# Adjusting biaxial strain in the (001) plane to reach a chosen mean nearest-neighbour distance in In3Sb2As (Imm2)

Task: set the biaxial strain in the (001) plane so that the mean nearest-neighbour distance of In3Sb2As (Imm2) is 2.713 Å, within 0.001 Å. Method: r2SCAN+D3(BJ)-ATM. Program: the unnamed code. Only the settings 0, +0.75, +1.5 and +2.25 % can be computed.

Start at +0.75 %. The run gives 2.709 Å. Result so far: too low. From physics, stretching a crystal usually moves its atoms apart. The search therefore continues with +2.25 %, which gives 2.721 Å.

Drawing a straight line through the last two results points to about +1.25 %. The next run is at +1.5 %, the nearest possible. It gives 2.715 Å. No setting meets the tolerance. The neighbouring settings +0.75 % and +1.5 % give results on either side of 2.713 Å. Neither is close enough. The closest is +1.5 %, with 2.715 Å. A straight line between the two results reaches 2.713 Å at about +1.25 %.